Target density of MnAlCo2 (Heusler) and the biaxial strain in the (110) plane that yields it

We search for the biaxial strain in the (110) plane at which the density of MnAlCo2 (Heusler) reaches 7.578 g/cm³ within 0.020 g/cm³, using PBEsol calculations in VASP. The available settings are limited to -1.6, -0.8, 0, +0.8 and +1.6 %.

The first run, at 0 %, gives 7.461 g/cm³. The current value is too low. Since stretching a crystal usually lowers its density, the next run uses -0.8 % and gives 7.545 g/cm³. The value moves toward the target but does not reach it. We go further, to -1.6 %, and obtain 7.632 g/cm³. None of the available settings gives a result within the tolerance. The results for the neighbours -1.6 % and -0.8 % enclose the target of 7.578 g/cm³, and -0.8 % lies nearest with 7.545 g/cm³. Interpolating linearly between them gives roughly -1.10 % for the target.